# Which biaxial strain in the (10-10) plane brings the volume per atom of NiAs (NiAs type) to a set value?

You vary the biaxial strain in the (10-10) plane for NiAs (NiAs type) until its volume per atom comes to 13.70 Å³ within 0.03 Å³. The calculations run in VASP 6.6.1 with revTPSS. You can run the calculation only at -1.5, 0, +1.5 and +3 %.

The search begins at 0 %, which gives 13.84 Å³. The current value is too high. From physics we know that stretching a crystal usually gives it more volume, so −1.5 % is the sensible next choice. It yields 13.69 Å³. That meets the target within the tolerance. The search ends here, after two runs.